Which of 15 crystals that contain lead has a density of states near the Fermi level of 0.528 states/eV per atom, within 0.020 states/eV per atom? The density of states near the Fermi level is calculated with PBEsol in VASP, one candidate at a time. All structures were relaxed with PBE before these calculations.

The candidates and their known mean atomic mass are as follows.

```
candidate,structure,mean atomic mass (u)
LiPb2C4,Amm2,67
ZnIn2PbO6,P-6m2,60
Ta2SiGe4Pb,P-42m,111
CaAl2SiPb,P3m1,66
Ni6PbSb,P4/mmm,85
Pd3GePb2,R-3m,134
Na2CdPb,F-43m,91
NiAuPb4,I422,181
Mn2HgPb,P4/mmm,129
FePbO2,P4/mmm,74
Rh6GePb,P-6m2,112
AlPd3Pb2,R-3m,127
GePb2C,R3m,125
BaSrRuPbO6,I-4,63
Pd3Pb2As,R-3m,135
```

Among crystals that contain lead, those with a higher mean atomic mass have mostly had a higher density of states near the Fermi level in earlier results, and the search uses this as a guide.

The search starts with Na2CdPb, which gives 0.215 states/eV per atom. Too low. Moving to a higher mean atomic mass, the next candidate is Pd3GePb2 (134 u), with a result of 0.524 states/eV per atom. This crystal therefore meets the criterion, and the search stops after two runs.